Using VASP with r2SCAN, runs at several settings were made to find the biaxial strain in the (0001) plane at which the band gap of Bi2Te2S (R-3m) is 0.157 eV, within 0.010 eV. Before these calculations, the structures of the crystals had been relaxed with a different method, PBE+D3(BJ). Only the settings -0.8, 0, +0.8 and +1.6 % were available for the runs.

I started with a run at −0.8 %, which gives 0.407 eV.

Run one used an end setting and came out too high. That leaves settings on one side only. Next is 0 %, which gives 0.325 eV.

The last two runs give a straight line that meets the target at roughly +1.64 %, and the run at the closest available setting, +1.6 %, gives 0.152 eV.

This is close enough to the target of 0.157 eV, so the search ended after three runs.